For SrTi2PbO6 (Pmm2), the shear strain between [001] and [100] is sought at which the band gap equals 2.141 eV within 0.004 eV. The search uses PBEsol as implemented in the unnamed plane-wave code. The available runs are restricted to 0, +1.5, +3 and +4.5 %.

A first calculation at +1.5 % returns 2.105 eV.

That is too low, but which way to go is not yet known from one run. A trial at +4.5 % gives 2.167 eV.

A straight line through the last two runs reaches the target at about +3.2 %. The nearest available setting is +3 %, which gives 2.140 eV.

This is within tolerance of the target, so the search ends here.